Target: an effective hole mass of 1.373 mₑ ± 0.020 mₑ for Ba2SrTi3O9 (P4mm). Runs with revPBE in SIESTA vary the biaxial strain in the (001) plane until the target is met. Runs are possible only at -2.4, -1.6, -0.8 and 0 %.

Starting at -0.8 %, the calculation returns 1.415 mₑ. This exceeds the target, but one result cannot say which way to move. A second run at 0 % gives 1.335 mₑ. The target, 1.373 mₑ, falls between two neighbouring settings, -0.8 % and 0 %. Neither result lies within the tolerance, so no setting fits. 0 % comes nearest with 1.335 mₑ. By linear interpolation, the target corresponds to about -0.38 %.